### Matching a wanted minimum direct gap within crystals of space group Pm that contain nitrogen

Among 8 crystals of space group Pm that contain nitrogen, I looked for one with a minimum direct gap of 1.7 eV, within 0.1 eV. I calculated the minimum direct gap with PBE in SIESTA 5.4.2, one candidate at a time. The table below gives the known mean atomic mass of every candidate.

| candidate | mean atomic mass (u) |
|---|---|
| Al2BAsN4 | 24.47 |
| ZnAl6SnN8 | 28.63 |
| HfGe5N8 | 46.69 |
| Al2GaInN4 | 36.82 |
| SiGe5N8 | 35.95 |
| YAl2InN4 | 39.21 |
| Al2InBN4 | 29.45 |
| Zr3Si3N8 | 33.57 |

Earlier results show that, among crystals of space group Pm that contain nitrogen, a higher mean atomic mass mostly goes with a smaller minimum direct gap. This guided which candidate I tried next.

First I calculated Zr3Si3N8 and got 1.9 eV.

Since the result was too high, the next candidate needed a higher mean atomic mass. I chose Al2GaInN4, with 36.82 u, and got 1.7 eV.

With this result within the tolerance, the search is over after two runs, and this is the crystal I was after.